Among 10 crystals of space group P-4m2, we look for one whose mean nearest-neighbour distance is 2.60 Å, to within 0.03 Å. Each candidate is calculated separately with PET-OMat-S, using UPET. For every candidate the mean atomic mass is known in advance, as listed below.

```
candidate,mean atomic mass (u)
V3C2F,33
GaAgTe2,108
Zn3CdSe4,78
Hf3SnO8,65
TiSi3O8,22
HgSnS2,96
AlSbP2,53
Ca3LaPb8,160
BSbP2,49
GaSbP2,63
```

For crystals of space group P-4m2, earlier results suggest a simple trend: the mean atomic mass and the mean nearest-neighbour distance tend to rise together, so a higher mean atomic mass mostly means a larger mean nearest-neighbour distance. We let this trend guide the search.

1. Our starting candidate is TiSi3O8. Its mean nearest-neighbour distance turns out to be 1.64 Å.
2. We are below the target, and a crystal with a higher mean atomic mass comes next: GaAgTe2, at 108 u. Its result is 2.73 Å.
3. A linear estimate gives a mean atomic mass of about 98 u. Among the remaining candidates, HgSnS2 comes closest at 96 u. It gives 2.67 Å.
4. The last two results give a linear estimate. The target should lie at a mean atomic mass of about 82 u. Among those left, Zn3CdSe4 is closest at 78 u. It yields 2.52 Å.

So the search ends without a match. Taking the results so far together with the rule that guided the search, the crystal we want should have a mean atomic mass between 78 u and 96 u, yet none of the candidates we have not tried falls in that range. The closest we came was HgSnS2, at 2.67 Å.